We want to find, among 8 crystals that contain phosphorus, a crystal whose minimum direct gap is 0.421 eV, allowing 0.060 eV. The minimum direct gap is calculated for one candidate after another with WC in SIESTA. From earlier calculations we already know the mean nearest-neighbour distance of every candidate. They are collected here.

```
candidate,mean nearest-neighbour distance (Å)
GaIn3P4 (R3m),2.488
CaCdPF (P4/nmm),2.516
In5AsP4 (I-4m2),2.571
Ga5AsP4 (I-4m2),2.383
Al5AsP4 (I-4m2),2.390
Al3Ga2As4P (Imm2),2.447
Al3InP4 (R3m),2.393
Sr3P2O8 (R-3m),1.769
```

For crystals that contain phosphorus, earlier results suggest that where the mean nearest-neighbour distance is larger, the minimum direct gap is mostly smaller. That points us toward the next candidate.

We start with Al5AsP4, which gives 1.501 eV. Too high. The next candidate, In5AsP4, has a larger mean nearest-neighbour distance of 2.571 Å and gives 0.410 eV. That matches the target of 0.421 eV, so this crystal is the one sought.